## Finding the pressure that gives CoSi2 (fluorite) the wanted Drude plasma energy

The question addressed here is at which pressure the Drude plasma energy of CoSi2 (fluorite) reaches 6.58 eV, within 0.01 eV, and calculations with the unnamed code at the r2SCAN level are used to answer it. Only the settings 0, 2, 4 and 8 GPa are accessible to the calculations, which restricts the comparison to these points.

The opening run is made at 0 GPa and returns 6.55 eV. A value that is too low at the very end of the range leaves only the settings on one side to be tried, and the search accordingly moved to 4 GPa, where the result was 6.63 eV. Drawing a straight line through the last two points suggests roughly 1.5 GPa, so the run is made at the nearest setting, 2 GPa, which yields 6.59 eV. Since this meets the target of 6.58 eV within the tolerance, the search ended here, having required three runs in all.